For AlB7P8 (Imm2), the pressure is sought at which the density equals 2.296 g/cm³, within 0.005 g/cm³. Calculations with PBE+D3(BJ), carried out in VASP 6.6.1, provide the answer. Calculations can be performed only at the following settings: 0, 0.5, 1 and 1.5 GPa.

The first run, at 0 GPa, gives 2.256 g/cm³. The value obtained so far is too low. Since pressure raises the density, the next run is made at 1 GPa, which gives 2.329 g/cm³. According to a straight line through the last two points, the target lies at about 0.55 GPa. Of the available settings, 0.5 GPa is nearest. It yields 2.294 g/cm³. This result agrees with the target of 2.296 g/cm³ within the tolerance, and the search ends after three runs.